### Looking through crystals that contain scandium for a crystal of the right volume per atom

The question is which of 9 crystals that contain scandium has a volume per atom of 15.09 Å³, within 0.40 Å³. The volume per atom is calculated for one candidate at a time with optB86b-vdW in VASP 6.6.1. The mean atomic mass is already known for every candidate, as listed below.

| candidate | structure | mean atomic mass (u) |
|---|---|---|
| ScAg | CsCl type | 76.41 |
| ScSb2S4I | P4/mmm | 67.95 |
| Sc4Al3Ru | Im-3m | 45.23 |
| YScIn2N4 | Pmm2 | 52.44 |
| Li2ScRhO4 | P-3m1 | 28.22 |
| ScAl3 | Cu3Au type | 31.48 |
| ScBN2 | P-6m2 | 20.95 |
| ScIn3 | Cu3Au type | 97.35 |
| ScGa3 | Cu3Au type | 63.53 |

Earlier results show that, for crystals that contain scandium, those with a higher mean atomic mass mostly have a larger volume per atom. The choice of candidates follows this.

For the first calculation I took ScAl3. The result is 17.11 Å³.

This is too high. Going to a lower mean atomic mass leads to ScBN2, at 20.95 u, which gives 10.94 Å³.

From a straight line through the two most recent results, the target should sit at a mean atomic mass of about 28.03 u. The best match left is Li2ScRhO4 at 28.22 u, giving 12.17 Å³.

To sum up the three runs: the results and the search rule point to a mean atomic mass somewhere between 28.22 u and 31.48 u for the crystal we want. Looking through the candidates not yet tried, none has a mean atomic mass in that interval. The best result so far remains 17.11 Å³, for ScAl3.